Searching crystals of space group Cmcm for a given density

The question is which of 12 crystals of space group Cmcm has a density of 14.24 g/cm³, within 0.30 g/cm³. I calculated the density one candidate at a time with PBEsol in VASP 6.6.1.

These are the candidates and their mean atomic mass, which I already had.

| candidate | mean atomic mass (u) |
|---|---|
| MnCu2Sn | 75.2 |
| CsLuCdTe3 | 133.8 |
| MgAl2Cu | 35.5 |
| Ce | 140.1 |
| Co6Cu | 59.6 |
| EuRh2SiAs | 92.2 |
| K2AgAs | 65.2 |
| KCuO2 | 33.7 |
| InPO4 | 35.0 |
| Li9Sb2As | 31.7 |
| Ca4SbPO | 47.0 |
| TaB | 95.9 |

In earlier results for crystals of space group Cmcm, the ones with a higher mean atomic mass mostly had a higher density, which is what I used here.

1. I started with Co6Cu, which gives 9.06 g/cm³.
2. The value is too low, so TaB is tried next for its higher mean atomic mass of 95.9 u. It gives 14.32 g/cm³.

TaB meets the target with 14.32 g/cm³, after two runs.